Among 10 crystals that contain aluminium, the aim is to find one with a formation energy of −2.9634 eV/atom, within 0.0600 eV/atom, calculating one candidate at a time with PBE in VASP.

The table below lists the mean nearest-neighbour distance of each candidate, taken from earlier calculations.

| candidate | structure | mean nearest-neighbour distance (Å) |
|---|---|---|
| AlGaCu2Se4 | P-3m1 | 2.35 |
| ZrHfAlPt | F-43m | 2.87 |
| Al2In3Sb3As2 | Imm2 | 2.69 |
| AlIn3Sb2As2 | R3m | 2.68 |
| Sc3AlGaN5 | R3m | 2.18 |
| LuNb2AlO8 | Cm | 1.92 |
| YSc3AlN5 | R3m | 2.24 |
| Ti2AlPt2P | R3m | 2.55 |
| Al2Ga3InSb4As2 | Cm | 2.59 |
| AlInP2 | R3m | 2.43 |

Among crystals that contain aluminium, a larger mean nearest-neighbour distance has mostly gone with a higher formation energy in earlier results, and the choice of candidates follows this. A first calculation for Ti2AlPt2P yields −0.8882 eV/atom. Too high a result points to a smaller mean nearest-neighbour distance, and LuNb2AlO8, at 1.92 Å, is calculated next, yielding −2.9274 eV/atom. Here the tolerance is met, and this crystal is the one that was looked for.